Searching crystals that contain lithium for a chosen minimum direct gap

The goal is a minimum direct gap of 1.90 eV, with a tolerance of 0.06 eV, among 8 crystals that contain lithium. We work through them one by one with PBEsol+U calculations in VASP 6.6.1. Just so it's clear, the relaxation of the structures was done earlier, with PBE. For each candidate the mean atomic mass is already available, as listed below.

\begin{tabular}{lr}
\hline
candidate & mean atomic mass (u) \\
\hline
LiAgF2 (P4/mmm) & 38.2 \\
LiMn2InTe4 (I-42m) & 92.8 \\
LiGaO2 (Pna2\_1) & 27.2 \\
KLiF2 (P4/mmm) & 21.0 \\
LiCuF2 (P4/mmm) & 27.1 \\
LiInF2 (P4/mmm) & 39.9 \\
CsLiAuCl3 (Ama2) & 73.9 \\
Li2O (Pn-3m) & 10.0 \\
\hline
\end{tabular}

The choice is guided by earlier results for crystals that contain lithium, in which a higher mean atomic mass mostly came with a smaller minimum direct gap.

We start with LiInF2, and its minimum direct gap comes out at 0.69 eV. The result is below the target, so we pick a crystal with a lower mean atomic mass, namely KLiF2 at 21.0 u, and get 5.54 eV. If we draw a straight line through the last two points, the target sits at a mean atomic mass near 35.2 u. The closest remaining candidate is LiAgF2, at 38.2 u, which gives 1.87 eV. Since the result is within the tolerance of the target value, this is the crystal we wanted.